Si3Ge3N8 (R3): strain along [0001] under uniaxial stress required for a target band gap

The question is at which strain along [0001] under uniaxial stress the band gap of Si3Ge3N8 (R3) reaches 2.71 eV, within 0.03 eV. Calculations with PBEsol in VASP 6.6.1 answer it. Runs could be performed at 0, +1.5, +3 and +4.5 % and at no other settings.

At 0 %, the first run yields 3.05 eV.

The first run, at the extreme end of the available settings, gives a value above the target, so only the settings on one side remain. The next is +1.5 %, which gives 2.89 eV.

A straight line through the last two runs reaches the target at about +3.2 %. The nearest available setting, +3 %, gives 2.69 eV.

With this value inside the tolerance, no further runs are needed.